## Biaxial strain in the (0001) plane required for a given volume per atom of Ga2Cu9Au (P3m1)

Target: a volume per atom of 13.623 Å³ for Ga2Cu9Au (P3m1), within 0.020 Å³. Variable: biaxial strain in the (0001) plane. Method: PBE in GPAW. The settings at which a run can be performed are -1.6, -0.8, 0, +0.8 and +1.6 %, and no intermediate values are available.

The first run, at -1.6 %, gives 13.274 Å³.

So far the result is too low. It is known that stretching a crystal usually gives it more volume. The next setting is therefore 0 %, and it yields 13.497 Å³.

A straight line through the two latest results gives about +0.90 %. The nearest setting that can be used is +0.8 %. It gives 13.617 Å³.

This meets the target of 13.623 Å³: at +0.8 % the value is 13.617 Å³. The search took three runs.